Using SevenNet-l3i5 in SevenNet 0.13.0, we look for the share of W replaced by Nb at which GaW3 (Pm-3n) reaches a mean nearest-neighbour distance of 2.6434 Å, allowing a deviation of 0.0040 Å. It is worth keeping in mind that the runs are limited to a fixed set of settings, namely 0, 16.7, 50, 83.3 and 100 %.

At 50 %, the starting point, the result is 2.6157 Å. The result is too low, but from one point we cannot yet see the direction. A second run at 0 % gives 2.5865 Å. A linear estimate based on the last two runs places the target at roughly 97 %. At 100 %, the closest setting we can use, the result is 2.6759 Å. The target is now enclosed by the runs at 50 % and 100 %. A run at 83.3 %, in between, gives 2.6426 Å. This result is close enough to the target of 2.6434 Å, and the search stops after four runs. An interpolation between the runs suggests that the value would be exactly 2.6434 Å at about 83.7 %.